## Setting pressure to reach a chosen elastic constant C11 in KCl (rock salt)

The elastic constant C11 of KCl (rock salt) is to be brought to 90.5 GPa, within 5.0 GPa, by adjusting the pressure. All runs use PET-OMAD-S in UPET 0.3.1. Results can be obtained at 0, 2, 4 and 8 GPa. Intermediate or additional settings are not available.

Starting at 0 GPa, the value obtained is 41.2 GPa. An extreme setting was used for the first run, and the resulting value fell short of the target. The remaining settings all lie on one side of it. Of these, 2 GPa came next and gave 66.0 GPa. A linear estimate from the last two results places the target near 4.0 GPa. At 4 GPa, the closest setting available, the value is 88.9 GPa. This lies within the tolerance, and the search ends here.